We want to find, among 8 crystals of space group R3m that contain sulfur, a crystal whose Debye temperature is 242.4 K, allowing 3.0 K. The Debye temperature is calculated for one candidate after another with PET-OMAD-S in UPET.

For each candidate the volume per atom is known from earlier calculations, and the values are as follows.

```
candidate,volume per atom (Å³)
Zn3Cd2SeS4,22.0
Cs4SnTe3S,45.5
InCuTeS,25.6
Be3CdSe3S,18.7
ZnHgSeS,23.7
ZnCdSeS,23.5
Zn3Cd2TeS4,22.9
CdPb3Se3S,26.1
```

Among crystals of space group R3m that contain sulfur, a larger volume per atom has mostly gone with a lower Debye temperature in earlier results. We use this to decide which candidate to try. The first candidate is Cs4SnTe3S, and its Debye temperature comes out as 102.2 K. Since the value is too low, we pick a candidate with a smaller volume per atom. That is CdPb3Se3S, at 26.1 Å³, which yields 182.4 K. The value falls short, so we go to Be3CdSe3S, whose volume per atom of 18.7 Å³ is smaller. We obtain 346.1 K. Treating the last two results as lying on a straight line, we expect the target near a volume per atom of 23.4 Å³. We take ZnCdSeS, whose volume per atom of 23.5 Å³ is closest, and get 242.6 K. This is the crystal we were looking for, and the search ends here.